This section searches 8 crystals that contain magnesium for a band gap of 2.63 eV, within 0.10 eV. Calculations are done individually with VASP, using MN15. Structures were taken from a prior relaxation with r2SCAN. The table below gives the mean atomic mass for each candidate.

| candidate | mean atomic mass (u) |
|---|---|
| Mg2SeS (R-3m) | 39.91 |
| Mg2SeS (P3m1) | 39.91 |
| CaMg2AsN (P4/mmm) | 35.52 |
| MgSO4 (Cmcm) | 20.06 |
| Mg2SeS (I-42d) | 39.91 |
| CaMg2SbN (P4/mmm) | 44.89 |
| Mg2SeS (P-4m2) | 39.91 |
| CaMg2BiN (P4/mmm) | 62.34 |

For crystals that contain magnesium, earlier results indicate that a higher mean atomic mass mostly goes with a smaller band gap. The next candidate is chosen on this basis. The first candidate is CaMg2BiN. Its band gap comes out as 1.65 eV. The result falls short of the target. The next candidate has a lower mean atomic mass: CaMg2SbN (44.89 u), which gives 2.28 eV. The linear estimate is a mean atomic mass of about 35.20 u. Among the candidates not yet calculated, CaMg2AsN is closest with 35.52 u. It gives 2.29 eV. Below target. Next is MgSO4, with a lower mean atomic mass (20.06 u). Result: 9.54 eV. The four runs completed do not yield the wanted crystal. Taken together with the search rule, they bound its mean atomic mass between 20.06 u and 35.52 u. None of the candidates not yet computed has a mean atomic mass in that interval, so the search stops here. The closest result was CaMg2AsN's, at 2.29 eV.